**A target band gap among crystals that contain sulfur**

Among 11 crystals that contain sulfur, the aim is to find a crystal with a band gap of 0.8 eV, within 0.1 eV. Each candidate is calculated in turn, using r2SCAN in VASP 6.6.1.

Each candidate's formation energy has been calculated before, and the table below summarizes these results.

```
candidate,structure,formation energy (eV/atom)
Zn2CdHg2S5,Imm2,-0.61
TiP2S6,Fdd2,-0.73
MgZn2CdS4,I-42m,-1.09
SnPb3S4,C2/m,-0.60
Mn2SeSO8,Amm2,-1.50
GePbTeS,R3m,-0.31
PtSeS,I2_12_12_1,0.11
Nb3S4,P6_3/m,-1.32
Zn2Hg2SeS3,R3m,-0.53
ThKCuS3,Cmcm,-1.71
BeS,P4_2/mnm,-1.17
```

Since, among crystals that contain sulfur, the band gap has mostly been smaller where the formation energy is higher, the workflow takes this into account when choosing the next candidate.

The search starts with Mn2SeSO8, and the calculation gives 1.8 eV. This is too high, so the next candidate should have a higher formation energy. The choice is MgZn2CdS4, whose formation energy is -1.09 eV/atom, and it gives 2.6 eV. Here the rule of thumb fails: MgZn2CdS4 moves the result away from the target, showing that the formation energy alone does not determine it. The workflow continues with another candidate. Since the result lies above the target, a crystal with a higher formation energy is taken next: GePbTeS, at -0.31 eV/atom, which gives 0.9 eV. This crystal satisfies the target within the tolerance, which ends the search after three runs.